# Matching a wanted maximum zone-centre phonon frequency without LO shift across crystals of space group P2_1/m

Which of 8 crystals of space group P2_1/m has a maximum zone-centre phonon frequency without LO shift of 3696 cm⁻¹ within 90 cm⁻¹? Maximum zone-centre phonon frequency without LO shift is calculated one candidate at a time with PBEsol in GPAW 26.7.0.

Candidates and their known mean atomic mass:

```
candidate  mean atomic mass (u)
BaSeS3                       62
NaHS                         19
AgBi2S3Br                   100
LaLuO3                       72
Cs2HfS3                      90
NaHO                         13
SiGe                         50
SiGe3                        61
```

Among crystals of space group P2_1/m, those with a higher mean atomic mass have mostly had a lower maximum zone-centre phonon frequency without LO shift in earlier results, which guides the search.

Candidate 1 is BaSeS3, with a maximum zone-centre phonon frequency without LO shift of 381 cm⁻¹.

Below the target, so a lower mean atomic mass is tried next. NaHO, at 13 u, gives 3682 cm⁻¹.

Close enough to 3696 cm⁻¹, so this is the crystal sought.